# Which biaxial strain in the (001) plane gives SrTiO3 (cubic perovskite) the volume per atom we want?

Here the task is to tune the biaxial strain in the (001) plane until the volume per atom of SrTiO3 (cubic perovskite) is 12.07 Å³, within 0.03 Å³. The runs are done with PET-MAD-S 1.6 in UPET. The settings you can choose from are -1, 0, +1 and +2 %, and nothing in between can be run.

The calculation at 0 % comes out at 11.92 Å³.
So far the value is too low. Since stretching a crystal usually gives it more volume, the next run uses +2 %, which gives 12.26 Å³.
Drawing a straight line through the last two results, we expect the target at about +0.9 %. We run at the closest available setting, +1 %, and get 12.08 Å³.
We are within the tolerance now, so the search stops here after three runs.